For BAsO4 (I-4), which pressure gives a band gap of 4.383 eV, to within 0.007 eV? Calculations with PBE, run in GPAW, will tell us. The runs are restricted to 0, 3, 6 and 9 GPa, and no other settings can be used.

The first calculation is made at 0 GPa and gives 4.292 eV. At the extreme setting the value is too low. With no setting further out to try, the search has to continue on the opposite side, and 6 GPa is the next candidate. Its result is 4.424 eV.

A linear estimate from the last two runs puts the target at about 4.1 GPa. The nearest setting we can use is 3 GPa, giving 4.381 eV. This is within the tolerance, so the search stops here.